The question is at which biaxial strain in the (001) plane the mean nearest-neighbour distance of AlP (zinc blende) reaches 2.330 Å, within 0.002 Å. Calculations with SCAN in VASP answer it. Only the settings -4.5, -3, -1.5 and 0 % are available for runs.

At 0 %, the first run gives 2.368 Å. Status: the value is too high. Known relation: stretching a crystal usually moves its atoms apart. Next setting: -1.5 %. Result: 2.355 Å. The last two results define a straight line. It meets the target near -4.4 %. The next run is at -4.5 %, the nearest available setting, and gives 2.331 Å. This value is within the tolerance around the target of 2.330 Å. The search is complete after three runs.